**The electron affinity of WS2 (P6_3/mmc) as a function of number of layers**

Using r2SCAN+rVV10 in VASP, we search for the number of layers at which WS2 (P6_3/mmc) has an electron affinity of 3.90 eV, to within 0.01 eV. Structural relaxation had been carried out with rev-vdW-DF2 before the present calculations. Calculations are available only at 1, 2, 3 and 4 layers.

We begin at 4 layers, which gives 4.12 eV.

Because the first run, at the end of the range, produced a value above the target, the search continued on the only side left. The run at 3 layers gave 4.08 eV.

We continue in the same direction to 2 layers, since the previous step did not go far enough. This gives 3.99 eV.

The last step moved in the right direction but not far enough, so the next run is at 1 layer, further on. It gives 3.90 eV.

This value falls within the tolerance, and no further runs are needed.

For reference, the table gives all runs in the sequence in which they were performed.

```
layers  electron affinity (eV)
4                         4.12
3                         4.08
2                         3.99
1                         3.90
```